We look for the pressure at which CsF (rock salt) has an effective electron mass of 1.533 mₑ, within 0.020 mₑ. The runs use PBE in PySCF 2.15.1. The crystal structures had been relaxed with PBEsol beforehand. Admissible settings: 0, 1, 2 and 3 GPa. No intermediate values can be computed.

The search begins at 2 GPa, where the value is 1.206 mₑ.

Since the value is below the target and one run gives no direction, the next run is at 3 GPa. The result is 1.079 mₑ.

From the last two runs, a straight line puts the target near -0.6 GPa. Taking the closest setting, 0 GPa, gives 1.535 mₑ.

The deviation from the target 1.533 mₑ is within the tolerance. The search ends here.